### Screening crystals of space group Pmm2 that contain sulfur by band gap

Out of 10 crystals of space group Pmm2 that contain sulfur, we want one whose band gap comes to 1.078 eV, with a tolerance of 0.030 eV. The band gap is computed with HSE06@PBE in GPAW, one candidate after another. The crystal structures had been relaxed with PBE before these calculations. The following table gives the known mean atomic mass for each candidate.

```
candidate    mean atomic mass (u)
Ge8Te3Se3S2                  79.1
Zr3HfS8                      59.1
Cd8Te6SeS                   111.0
Cd3HgSe2S2                   95.0
Zn4Te2SeS                    78.5
Zr2SO3                       43.8
Zn3HgSe2S2                   77.3
Cd4Te2SeS                   102.0
Mg2Zn2TeS3                   50.4
Zn2Cd2TeS3                   72.4
```

For crystals of space group Pmm2 that contain sulfur, earlier results suggest that the mean atomic mass and the band gap move in opposite directions: a higher mean atomic mass mostly means a smaller band gap. The choice of candidate follows this rule.

1. The search begins with Zn2Cd2TeS3. Its band gap is 1.130 eV.
2. That is too high, so we move to a crystal with a higher mean atomic mass: Zn4Te2SeS, at 78.5 u. It gives 1.723 eV.
3. The result for Zn4Te2SeS breaks the rule of thumb, a reminder that the mean atomic mass is not the only factor. The search continues. Since the result is too high, the next candidate should have a higher mean atomic mass. We take Cd3HgSe2S2 (95.0 u) and get 1.076 eV.

Its value is close enough to 1.078 eV, which makes it the crystal we wanted. The search took three runs.